This part looks for a crystal among 11 crystals of space group Cm that contain carbon whose bulk modulus is 224.9 GPa, with a tolerance of 6.0 GPa. Candidates are calculated one after the other with MACE-MPA-0, using MACE 0.3.16. The table below lists the formation energy of each candidate, taken from earlier calculations.

| candidate | formation energy (eV/atom) |
|---|---|
| TiCrCN | −0.775 |
| CrMoCN | −0.203 |
| Si5SnPbC5 | 0.316 |
| ZrCrCN | −0.678 |
| Ta3NbC5 | −0.191 |
| Zr2Hf4P5C | −1.218 |
| ZrHf5C3N3 | −1.334 |
| Si5SnC2 | 0.186 |
| HfCrCN | −0.759 |
| TaSi3Ge2C2 | 0.130 |
| TaNb3V2C3 | −0.502 |

Earlier results for crystals of space group Cm that contain carbon show that those with a higher formation energy mostly have a lower value of the bulk modulus. This was used to guide the choice of candidates.

TaSi3Ge2C2 is calculated first, with a result of 109.5 GPa. Since the result is below the target, a crystal with a lower formation energy is chosen next. This is TiCrCN, whose formation energy is −0.775 eV/atom, and it gives 229.3 GPa. This is within the tolerance of the target, so this crystal is the one that was looked for.